Target: a longitudinal speed of sound of 4.2 km/s for Rb2NiO2 (I4/mmm), within 0.1 km/s. Setting varied: share of Rb replaced by K. Method: PBE in the unnamed code. Keep in mind that the calculations are available at 0, 25, 50, 75 and 100 % and at no other settings.

Run 1 is at 25 % and yields 3.4 km/s. Since the value is too low and one run says nothing about direction, we add a run at 0 %, which yields 3.3 km/s. The last change took us further from the target. Running instead at 50 %, on the opposite side, gives 3.6 km/s.

The last change helped but fell short. Pushing on to 75 % yields 3.9 km/s. Since the last step moved toward the target without reaching it, we go further, to 100 %, and obtain 4.2 km/s. That result is close enough to the target, and the search ends.